Find the biaxial strain in the (0001) plane that brings the density of WN (WC type) to 16.7 g/cm³ within 0.1 g/cm³. Calculations use PBEsol in CP2K 2026.2. Only -3, -1.5, 0, +1.5 and +3 % may be used as settings for the runs.

Run 1 at +3 %: 15.7 g/cm³. The current result is too low. Given that stretching a crystal usually lowers its density, +1.5 % is the sensible next choice, and it yields 16.1 g/cm³. Not far enough yet. Going on to 0 % gives 16.4 g/cm³. A straight line through the two latest results meets the target near -1.5 %, so the next run is at -1.5 %: 16.7 g/cm³. That is close enough to the target, so we stop here.